# The maximum zone-centre phonon frequency without LO shift across crystals of two elements: looking for a given value

Which of 11 crystals of two elements has a maximum zone-centre phonon frequency without LO shift of 747.52 cm⁻¹, within 20.00 cm⁻¹? To find out, I calculated the maximum zone-centre phonon frequency without LO shift for one candidate at a time. I used PBEsol in VASP.

The table below shows the known mean atomic mass of each candidate.

```
candidate	mean atomic mass (u)
SiGe3 (P3m1)	61.5
PtGe (NiAs type)	133.9
CuSn2 (fluorite)	100.3
AlAs (NiAs type)	51.0
PtO2 (rutile)	75.7
AlP (P4_2/mnm)	29.0
CrC2 (P6_422)	25.3
CaCu2 (I4/mmm)	55.7
TiAl12 (Im-3)	28.6
WO3 (ReO3 type)	58.0
ZnAu (Fd-3m)	131.2
```

Among crystals of two elements, a higher mean atomic mass mostly goes with a lower maximum zone-centre phonon frequency without LO shift. This is known from earlier results. It helps us choose the next candidate. First, CuSn2 is calculated. The result is 133.01 cm⁻¹. The value lies below the target. A crystal with a lower mean atomic mass is therefore next. This is CrC2, at 25.3 u. The result is 734.13 cm⁻¹. The target of 747.52 cm⁻¹ is met within the tolerance. The search over crystals took two runs.